Which of 8 crystals of space group Cm that contain arsenic has a longitudinal speed of sound of 4.4 km/s, to within 0.1 km/s? We calculate the longitudinal speed of sound for one candidate at a time, using SevenNet-0 in SevenNet. The table below lists the volume per atom of each candidate, taken from earlier calculations.

| candidate | volume per atom (Å³) |
|---|---|
| MoAsP | 15.912 |
| In6Sb2AsP3 | 30.175 |
| In3SbAsP | 30.590 |
| Al4Sb3As | 28.330 |
| Al12SbAs2P9 | 21.775 |
| In6SbAs4P | 30.072 |
| Al2In3As2P3 | 24.982 |
| Al2Ga3Sb4As | 28.674 |

For crystals of space group Cm that contain arsenic, earlier results suggest that the longitudinal speed of sound is mostly lower where the volume per atom is larger. This is our guide in choosing the next candidate.

We start with MoAsP, whose longitudinal speed of sound comes out as 5.2 km/s. Since the value is too high, we look for a larger volume per atom. Al12SbAs2P9 has 21.775 Å³, and its result is 6.7 km/s. For Al12SbAs2P9, the result moved away from the target, not towards it. The volume per atom clearly does not tell the whole story, so the search goes on. We are above the target, so we go to In3SbAsP, whose volume per atom is larger at 30.590 Å³. This gives 3.5 km/s. A straight line through the last two results puts the target at a volume per atom of about 28.111 Å³. Of the crystals left, Al4Sb3As comes nearest, with 28.330 Å³, and it gives 4.4 km/s. That is close enough to the target of 4.4 km/s, so the search ends with this crystal.